### On the biaxial strain in the (001) plane required for a given volume per atom of Ta3W2C5 (I4/mmm)

For Ta3W2C5 (I4/mmm), the biaxial strain in the (001) plane is sought at which the volume per atom equals 10.78 Å³ within a tolerance of 0.03 Å³. The calculations are done with PBE in VASP. Calculations can be carried out only at the following settings: -1.6, -0.8, 0, +0.8 and +1.6 %.

Starting at 0 %, the calculation gives 10.94 Å³.

The current value is too high. It is known that stretching a crystal usually gives it more volume, so the search continues with -0.8 %, which yields 10.80 Å³.

This is within the tolerance, and the search ends here.